Dependence of the density of Ba2ZrS4 (I4/mmm) on biaxial strain in the (001) plane

This section determines the biaxial strain in the (001) plane at which the density of Ba2ZrS4 (I4/mmm) equals 4.46 g/cm³ to within 0.01 g/cm³, using LDA calculations in SIESTA. Within the present scheme, calculations are possible exclusively at -1, -0.5, 0, +0.5 and +1 %.

Starting at -1 %, the calculation returns 4.49 g/cm³. The current value is too high. It is known that stretching a crystal usually lowers its density. The search therefore moves to -0.5 %, which yields 4.46 g/cm³. Since this is within the tolerance, the search terminates here, having required two runs.